The question is which of 12 crystals that contain aluminium has a formation energy of -1.40 eV/atom, within 0.08 eV/atom. We calculate the formation energy one candidate at a time, with RPA@r2SCAN in VASP. Before these calculations, the structures had been relaxed with a different method, r2SCAN. For every candidate we already have the mean atomic mass, and the table gives it.

| candidate | mean atomic mass (u) |
|---|---|
| AlRu (CsCl type) | 64.03 |
| CsAl2AgO4 (P-6m2) | 44.84 |
| AlSb (NiAs type) | 74.37 |
| Al2O3 (C2/m) | 20.39 |
| Al3InSe4 (Pm-3m) | 63.96 |
| TiAl3 (I4/mmm) | 32.20 |
| HfAlAu (half-Heusler) | 134.15 |
| AlSbO3 (R3m) | 39.35 |
| Al3B3SbP2N3 (P31m) | 28.26 |
| Al3Co2 (P-3m1) | 39.76 |
| CaAlSbS (R3m) | 55.22 |
| AlSe (rock salt) | 52.98 |

In earlier results for crystals that contain aluminium, the mean atomic mass and the formation energy mostly rise together: a higher mean atomic mass tends to come with a higher formation energy. This informs which candidate we take. For Al3Co2, the first candidate, the formation energy is -0.36 eV/atom. The result exceeds the target. Next comes Al2O3, with a lower mean atomic mass of 20.39 u, and it gives -3.38 eV/atom. Treating the last two results as lying on a straight line, we expect the target near a mean atomic mass of 33.09 u. We take TiAl3, whose mean atomic mass of 32.20 u is closest, and get -0.40 eV/atom. A straight line through the last two results puts the target at a mean atomic mass of about 28.24 u. Of the remaining candidates, Al3B3SbP2N3 comes nearest (28.26 u), and it gives -0.69 eV/atom. Here the search comes to an end, and without a result. What the computations and the guiding rule tell us is that the mean atomic mass of the wanted crystal lies between 20.39 u and 28.26 u. None of the candidates still untried sits in that range. For reference, the closest we got was -0.69 eV/atom, for Al3B3SbP2N3, across four runs in total.